Sought: the biaxial strain in the (001) plane that gives NbSe2Br2 (C2/m) a density of 5.422 g/cm³, within 0.010 g/cm³. All runs were made with PBE+D3(BJ) in the unnamed code. No settings other than 0, +1.2, +2.4 and +3.6 % were considered in the calculations.

At +3.6 %, the first run yields 5.153 g/cm³. The next run used +1.2 %, which gave 5.334 g/cm³. This setting was chosen on the side indicated by physics, since stretching a crystal usually lowers its density and the preceding value was too low. A straight line through the last two runs reaches the target at about 0.0 %. The nearest available setting is 0 %, which gives 5.427 g/cm³. The target 5.422 g/cm³ is thereby reached within the tolerance, and no further runs were made.